Selecting from crystals that contain aluminium by volume per atom

Among 10 crystals that contain aluminium, the search is for one with a volume per atom of 24.0 Å³ within 0.5 Å³, using PET-OMAD-S+D3(BJ) calculations in UPET 0.3.1, one candidate at a time. Each candidate's mean atomic mass, known beforehand, appears in the table below.

```
candidate,mean atomic mass (u)
Al5In3As4P4 (P1),56
Al2GaP2N (P3m1),33
AlAs (wurtzite),51
InAlSb2 (Pmc2_1),96
Sc2AlGaN4 (P3m1),30
Al2Ga4P5N (C2),42
ZnAl2O4 (spinel),26
Al4GaInN6 (R3),31
Al2SeS (P6_3mc),41
AlGa2In3As6 (P-4m2),80
```

For crystals that contain aluminium, earlier results point to a link: a higher mean atomic mass usually comes with a larger volume per atom. The search uses this as a guide.

1. The search opens with InAlSb2, which gives 30.6 Å³.
2. Since the result is above the target, the next candidate has a lower mean atomic mass. The choice is AlGa2In3As6 (80 u), which gives 24.6 Å³.
3. The value lies above the target, so the search turns to a lower mean atomic mass and takes Al5In3As4P4, at 56 u. This gives 22.7 Å³.

Here the screening comes to an end with no hit. The rule behind the search, together with the results so far, calls for a mean atomic mass between 56 u and 80 u, and the list of untried candidates holds none in that range. With 24.6 Å³, the value for AlGa2In3As6 was the closest.